The target was a bulk modulus of 63.5 GPa, within 2.0 GPa, among 9 crystals of space group Cm that contain arsenic. Calculations used MACE-MPA-0 in MACE, one candidate at a time.

The table below records the volume per atom of each candidate, taken from earlier calculations.

```
candidate    volume per atom (Å³)
AlGa5In2As8                  25.1
Al3In2As4P                   25.0
Ga5AsP2N2                    17.4
Ga5As3P2                     22.5
Al5AsP2N2                    16.3
Ga5Sb2As2P                   25.3
AlGa3Sb3As                   28.2
AlIn2AsP2                    25.3
B5AsP2N2                      9.8
```

The choice of candidates followed a trend seen in earlier results for crystals of space group Cm that contain arsenic: where the volume per atom was larger, the bulk modulus was mostly lower. The first calculation, for AlGa5In2As8, returned 59.8 GPa. Too low. A smaller volume per atom was sought, and Ga5As3P2, at 22.5 Å³, gave 72.6 GPa. Linear estimate of the volume per atom at the target: about 24.3 Å³. Nearest remaining candidate: Al3In2As4P (25.0 Å³). Result: 69.9 GPa. After three runs, no crystal was found. The results and the search rule placed the volume per atom of the wanted crystal between 25.0 Å³ and 25.1 Å³, and none of the remaining candidates lay in that interval. The nearest value came from AlGa5In2As8, with 59.8 GPa.